## Target strain normal to the plane of Zn3Hg2Te5 (I-4m2) by varying the biaxial strain in the (001) plane

At which biaxial strain in the (001) plane does the strain normal to the plane of Zn3Hg2Te5 (I-4m2) reach 3.70 %, within 0.40 %? Calculations with r2SCAN in VASP answer this. The calculations are limited to -3, -1.5, +1.5 and +3 %.

At +1.5 %, the starting value is -1.86 %. -1.5 % is run next, because the value is too low and a crystal that is stretched in a plane usually gets thinner across it. It gives 1.78 %.

A linear estimate from the last two runs puts the target at about -3.1 %, so we run the closest setting, -3 %, and get 3.48 %. That matches 3.70 % within tolerance, so the search stops here, after three runs.